For GaP (zinc blende), the question is which pressure gives a lattice parameter a of 5.4784 Å, to within 0.0020 Å. It is answered with r2SCAN calculations in GPAW 26.7.0. The available settings are limited to 0, 0.5, 1 and 2 GPa.

A first run at 1 GPa yields 5.4594 Å. With the result too low and given that pressure usually shortens the lattice parameters, the search moves to 0 GPa: 5.4793 Å. That is close enough to 5.4784 Å, and the search finishes here.